Controlling the band gap of Cs2Sn2Br3Cl3 (P4mm) with the biaxial strain in the (110) plane

The question here is at which biaxial strain in the (110) plane the band gap of Cs2Sn2Br3Cl3 (P4mm) comes to 1.318 eV, to within 0.020 eV. Calculations with HSE06@PBE in GPAW are used to find it. Before these calculations, the structures were relaxed with a different method, PBEsol. Calculations can be run only at the settings -0.8, 0, +0.8 and +1.6 %.

At 0 %, the first calculation yields 1.106 eV.

The result falls short of the target, and we do not yet know which way to go. So we try +1.6 %, where the value is 1.324 eV.

With this, the target of 1.318 eV is met within the tolerance, and we stop.

Between the runs, a value of exactly 1.318 eV would be expected at roughly +1.556 %.